Searching crystals of space group I-4 for a wanted longitudinal speed of sound

Here we search among 11 crystals of space group I-4 for one with a longitudinal speed of sound of 7.64 km/s, within 0.10 km/s. Each candidate is calculated in turn with SevenNet-0 in SevenNet.

Before starting, we gather the volumes per atom of the candidates from earlier calculations, as shown in the table below.

| candidate | volume per atom (Å³) |
|---|---|
| ZnAgPO4 | 14.32 |
| LiPbBO4 | 12.26 |
| Si9C | 18.05 |
| K2BaGeO4 | 20.98 |
| Si9Sn | 21.48 |
| MgAlGaSe4 | 26.13 |
| Zn2GeSnAs4 | 24.90 |
| AlGaCdS4 | 23.55 |
| InCu2BTe4 | 26.44 |
| HfZn4SiO8 | 12.96 |
| La2NbVO8 | 14.19 |

Previous results for crystals of space group I-4 point to a simple trend, in which those with a larger volume per atom mostly have a lower longitudinal speed of sound. The choice of candidates follows this trend. For the first candidate, Si9Sn, the calculation gives 6.74 km/s. The value is too low. Si9C has a smaller volume per atom, namely 18.05 Å³, so it comes next, giving 7.70 km/s. With this result inside the tolerance, the search has found its crystal after two runs.